Target ionisation energy of C (diamond): determination of the thickness of a hydrogen-capped film with (110) faces

Target: an ionisation energy of 3.018 eV for C (diamond), within 0.020 eV, set by thickness of a hydrogen-capped film with (110) faces. Runs use PBE in GPAW. The accessible settings are limited to 5.1, 8.8, 12.6 and 16.4 Å.

Starting at 5.1 Å gives 3.505 eV.

The first run used an extreme setting and gave a value that is too high, which leaves settings on one side only. The next is 12.6 Å, giving 3.026 eV. This meets the target within the tolerance, and no further runs are needed.